The question is at which biaxial strain in the (0001) plane the minimum direct gap of GaIn3Se3S (P3m1) reaches 0.286 eV, within 0.020 eV. I answered it with PBE+D3(BJ) calculations in GPAW. The choice is limited to -1.6, -0.8, 0 and +0.8 %, so any answer has to be one of those.

The first run, at 0 %, gives 0.429 eV. Too high, but a single run doesn't show the trend. A second run at +0.8 % gives 0.279 eV. That is within the tolerance, so the search stops here.